This section asks what thickness of a film with (001) faces brings the ionisation energy of CaF2 (Pnma) to 7.61 eV. A tolerance of 0.03 eV applies, and the calculations use PBE in CP2K. All calculations start from structures that had been relaxed with PBEsol. Calculations are available only at 3.5, 7, 10.4 and 13.9 Å.

The first setting tried is 10.4 Å. It gives 7.69 eV.

The result lies above the target. A single run gives no direction, so the next run is at 3.5 Å. This yields 9.04 eV.

The value went in the wrong direction. The next run, at 13.9 Å, lies on the other side and gives 7.62 eV.

This result is within the tolerance. No further run is needed.